**Setting the biaxial strain in the (001) plane to hit a target strain normal to the plane for Mn2Fe3Ni7 (Fmmm)**

To find the biaxial strain in the (001) plane that gives Mn2Fe3Ni7 (Fmmm) a strain normal to the plane of 0.70 % (within 0.06 %), I ran MACE with MACE-MPA-0 at several settings. Keep in mind that the settings are limited to -1, -0.5, +0.5 and +1 %.

First I tried +0.5 %. The result was -0.31 %. We are too low at this point. It is known that a crystal that is stretched in a plane usually gets thinner across it. That points to -1 %, which gives 0.69 %. This lies within the tolerance of the target. The search took two runs.